Matching a wanted ionisation energy within films with (001) faces

This search looks among 9 films with (001) faces for one whose ionisation energy is 5.15 eV within 0.10 eV, calculating candidates one by one with LDA in VASP. For each candidate, the band gap has already been calculated, and these values are collected in the following table.

| candidate | crystal structure | film | band gap (eV) |
|---|---|---|---|
| BaCO3(001) | Pnma | 4.4 Å | 3.7 |
| PbS(001) | rock salt | 14.6 Å | 0.6 |
| PdPtSe2S2(001) | P2_1/c | 5.6 Å | 0.8 |
| YN(001) | rock salt | 7.2 Å | 0.2 |
| BaSnPbO4(001) | – | 13 Å, Pb at the surface | 2.4 |
| TaNO(001) | P2_1/c | 10.1 Å | 1.7 |
| Mg2SO(001) | – | 8 Å, S at the surface | 0.4 |
| ZnSnO3(001) | C2/m | 17.4 Å | 1.4 |
| MgO(001) | rock salt | 12.5 Å | 3.8 |

Previous results for films with (001) faces suggest that their ionisation energy mostly rises with the band gap, being higher where the band gap is larger. This relation guided which candidates were tried.

Starting with ZnSnO3(001), the calculated ionisation energy is 8.00 eV. Since the result lies above the target, we turn to a crystal with a smaller band gap, namely YN(001) (0.2 eV), which yields 3.43 eV. A linear estimate from the last two results places the target near a band gap of 0.7 eV, so we take PbS(001), the closest remaining candidate at 0.6 eV, which yields 4.42 eV. From the last two results, a linear estimate suggests a band gap of about 0.9 eV. Among the remaining crystals, PdPtSe2S2(001) (0.8 eV) lies nearest and gives 5.36 eV. Taken together, the results so far and the rule that guided the search place the wanted crystal at a band gap between 0.6 eV and 0.8 eV, yet none of the candidates still untried falls in that interval. The closest result came from PdPtSe2S2(001), at 5.36 eV, and the search ends here after four runs.